## Finding a match for a given maximum zone-centre phonon frequency without LO shift in crystals that contain gallium

This memo tracks a search over 11 crystals that contain gallium. Target maximum zone-centre phonon frequency without LO shift: 193.15 cm⁻¹, within 20.00 cm⁻¹. Runs use PBE in VASP 6.6.1, one crystal at a time. Earlier runs already give the bulk modulus for all candidates. See the table.

```
candidate,bulk modulus (GPa)
Ga7As2P5 (R3m),71.92
AlGa3SbAs3 (P3m1),55.43
AlGaAu (half-Heusler),84.51
Sc2GaN3 (P-3m1),199.59
ScAlGa2O6 (R3),191.88
Ga2O3 (P-3m1),51.40
Ga5SbP4 (Imm2),67.77
Al2GaAs3 (Imm2),65.27
GaBSbP (R3m),82.44
Ga2InSb3 (P6_3mc),41.03
Al3Ga2Sb4As (Imm2),50.23
```

Guide for the choice: among crystals that contain gallium, a higher bulk modulus has mostly come with a higher maximum zone-centre phonon frequency without LO shift in earlier results. We start with Ga2O3. Result: 516.52 cm⁻¹. Too high. We choose Ga2InSb3, with a lower bulk modulus of 41.03 GPa. It gives 198.82 cm⁻¹. The target was 193.15 cm⁻¹. This crystal meets it, so the search stops.